For K2WO4 (C2/m), which pressure gives a density of 5.168 g/cm³, within 0.090 g/cm³? We answer this with calculations in VASP, using PBEsol. A run may be requested at 0, 3, 6, 9 and 12 GPa, but not at any other setting.

The search starts at 0 GPa. The result there is 4.242 g/cm³.

So far the result is too low. Given that pressure raises the density, the setting on the side indicated is 3 GPa, and it yields 4.612 g/cm³.

The last step went the right way but not far enough, so the next run is at 6 GPa, further on. It gives 4.952 g/cm³.

Drawing a straight line through the last two results, we expect the target at about 7.9 GPa. The nearest setting we can use is 9 GPa. It gives 5.427 g/cm³.

Since 6 GPa and 9 GPa are adjacent settings whose results lie on opposite sides of 5.168 g/cm³, and neither is close enough, no setting satisfies the tolerance. The best available is 6 GPa, which gives 4.952 g/cm³. Linear interpolation suggests the target would lie at about 7.4 GPa.

For reference, the runs are gathered below in the sequence in which they were performed.

\begin{tabular}{lr}
\hline
pressure (GPa) & density (g/cm³) \\
\hline
0 & 4.242 \\
3 & 4.612 \\
6 & 4.952 \\
9 & 5.427 \\
\hline
\end{tabular}